# Dependence of the shortest interatomic distance of LaAlO3 (R-3c) on isotropic strain

Calculations with PBE in the unnamed plane-wave code are used to find the isotropic strain at which the shortest interatomic distance of LaAlO3 (R-3c) is 1.95 Å, within 0.01 Å. Only the settings -3.97, 0, +0.34 and +1.09 % are accessible to the calculations.

Starting at -3.97 %, the calculation returns 1.84 Å. The current value is too low. It is known that stretching the lattice lengthens the bonds. The search therefore moves to 0 %, which yields 1.92 Å. A straight line through the last two runs reaches the target at about +1.49 %. The nearest available setting, +1.09 %, gives 1.95 Å. With this result inside the tolerance, the search ends.